# Solution sheet: effective hole mass of crystals that contain antimony

We look for a crystal with an effective hole mass of 2.1 mₑ, allowing 0.1 mₑ. There are 10 candidates, all crystals that contain antimony. The calculations use WC in GPAW, one candidate at a time. The crystal structures were relaxed beforehand with a different method, PBE.

We already have the minimum direct gap of each candidate from earlier calculations. They are listed below.

| candidate | structure | minimum direct gap (eV) |
|---|---|---|
| Al2InSbAs2 | Cm | 0.51 |
| Al8SbP7 | Cm | 0.48 |
| BiSbO4 | Cmmm | 1.77 |
| BiSbTe2Se | Cm | 0.33 |
| KSbN2O8 | R-3 | 2.17 |
| AlB4SbAs4 | Cm | 0.79 |
| LuSbO4 | P2_12_12 | 1.45 |
| Ga8SbP7 | Cm | 0.37 |
| AlGaBSb3 | C222_1 | 0.46 |
| AlGaSbP | I2_12_12_1 | 0.35 |

The rule for crystals that contain antimony is simple. A larger minimum direct gap mostly comes with a larger effective hole mass. So minimum direct gap guides the search. The calculation for BiSbTe2Se comes first. It gives an effective hole mass of 0.3 mₑ. The result is below the target. We pick a crystal with a larger minimum direct gap. This is KSbN2O8, at 2.17 eV. It gives 2.7 mₑ. A straight line through the last two results puts the target at a minimum direct gap of about 1.71 eV. Of those left, BiSbO4 comes nearest, with 1.77 eV. It gives 0.7 mₑ. Result: no crystal found. The runs so far and the search rule place the minimum direct gap between 1.77 eV and 2.17 eV. No untried candidate lies in that range. The closest value came from KSbN2O8, with 2.7 mₑ.